## The strain along [110] under uniaxial stress at which TiNbO4 (I-4m2) attains a chosen transverse strain

Here the question is at which strain along [110] under uniaxial stress the transverse strain of TiNbO4 (I-4m2) comes to -0.38 % (within 0.08 %). Calculations with WC in SIESTA provide the answer. Runs are available at -1.6, -0.8, +0.8 and +1.6 % and at no other settings.

A first run at +1.6 % returns -0.76 %.

The value so far is too low. Since a crystal that is stretched in one direction usually shrinks across it, the next run moved to +0.8 %, which gave -0.35 %.

The result falls within the tolerance, so this setting is the one we keep.

For exactly -0.38 %, interpolating between the runs gives a setting of about +0.859 %.